**Choosing the strain along [0001] under uniaxial stress that gives Y3InN4 (R-3m) a target density**

This search seeks the strain along [0001] under uniaxial stress for which the density of Y3InN4 (R-3m) equals 6.608 g/cm³ within 0.006 g/cm³. All runs are PBEsol calculations in VASP. Only the settings -2.4, -1.6, -0.8 and 0 % are available for calculation.

The search starts at 0 %, which gives 6.564 g/cm³.

The search has so far given a value that is too low. We used the fact that stretching a crystal usually lowers its density to choose the next setting. That setting is -0.8 %. The result is 6.594 g/cm³.

The last step moved toward the target without reaching it. Going further, the run at -1.6 % gives 6.624 g/cm³.

The settings -1.6 % and -0.8 % are neighbours among those available. The target of 6.608 g/cm³ lies between their results. Neither result is within the tolerance. The closer one comes from -0.8 %, with 6.594 g/cm³. A straight line between the two results reaches the target at about -1.17 %.